This section follows a search through 9 crystals that contain tin for a volume per atom of 27.346 Å³, with a tolerance of 0.500 Å³, where each candidate was calculated in turn with r2SCAN+rVV10 in VASP 6.6.1. The mean atomic mass, already known for each candidate, is listed in the following table.

```
candidate     structure  mean atomic mass (u)
SnS2           P6_3/mmc                  60.9
Si4GeSn2C5         P3m1                  40.2
Sn2Pb2Se3S       I4/mmm                 115.1
GeSnTe4          Cmc2_1                 117.0
Ge5Sn3            P-43m                  89.9
Si5Sn            P2_1/m                  43.2
Sn4Te2Se3S2O         Pm                  87.3
Si3SnO6             R-3                  29.9
BeSnAs2           I-42d                  69.4
```

The choice of candidates was guided by a trend seen earlier for crystals that contain tin: where the mean atomic mass is higher, the volume per atom is mostly larger as well.

1. For Si3SnO6, the first candidate, the calculated volume per atom is 12.769 Å³.
2. To raise the value, the search moves to a higher mean atomic mass and takes Sn2Pb2Se3S (115.1 u), which gives 27.355 Å³.

That matches 27.346 Å³ within the tolerance, so this crystal is the one being looked for.